### Finding a crystal with a chosen density among crystals that contain tungsten

One at a time, candidates from 8 crystals that contain tungsten are calculated with PBE in the unnamed plane-wave code, until one shows a density of 5.840 g/cm³ within 0.300 g/cm³.

Already available for all candidates is the mean atomic mass, listed here:

| candidate | mean atomic mass (u) |
|---|---|
| WPbO4 (I4_1/a) | 75.8 |
| Ta2WN3 (P-62m) | 98.0 |
| WMoO6 (P2_1/m) | 47.0 |
| YbZrWO6 (P4mm) | 60.5 |
| ZnWO3 (C2/m) | 59.4 |
| VWO4 (Cmmm) | 49.8 |
| TiWO4 (P-42_1m) | 49.3 |
| TaWSiC (R3m) | 101.2 |

Among crystals that contain tungsten, a higher mean atomic mass has mostly gone with a higher density in earlier results, and the search uses this as a guide. The calculation for ZnWO3, the first candidate, gives 8.458 g/cm³. Since the value is too high, the search turns to a lower mean atomic mass, choosing TiWO4 (49.3 u). It gives 7.373 g/cm³. The result is above the target. The next candidate, WMoO6, has a lower mean atomic mass of 47.0 u and gives 5.382 g/cm³. The search ended without a match. Judging by the results so far and the rule that guided the search, the wanted crystal should have a mean atomic mass between 47.0 u and 49.3 u, but none of the untried candidates falls in that range. The closest result was that of WMoO6, at 5.382 g/cm³.